The question for AlGa2P3 (P3m1) is this: at which biaxial strain in the (0001) plane does its mean nearest-neighbour distance come to 2.3571 Å, within 0.0009 Å? Calculations with r2SCAN in GPAW will tell us. The only settings at which we can run the calculation are -1, 0, +1 and +2 %.

At 0 %, the first calculation gives a value of 2.3702 Å.

To correct a value that is too high, we use the fact that stretching a crystal usually moves its atoms apart. It points to −1 % as the next setting, for which we find 2.3573 Å. Since this is within the tolerance of the target, the search ends at this point.